# Search over pressure for a wanted mean nearest-neighbour distance of TiPbS3 (cubic perovskite)

The question addressed is which pressure gives TiPbS3 (cubic perovskite) a mean nearest-neighbour distance of 2.531 Å to within 0.003 Å. The answer comes from a series of PBEsol calculations in Quantum ESPRESSO 7.5. The available settings are 0, 1.5, 3 and 6 GPa, and runs at any other setting are not possible.

The search begins at 0 GPa, where the calculation gives 2.545 Å.

It is known that pressure usually brings the atoms closer together. With the value so far too high, the workflow continues on the side this indicates and calculates 1.5 GPa, which yields 2.531 Å. The value is close enough to the target, and the workflow ends the search at this point.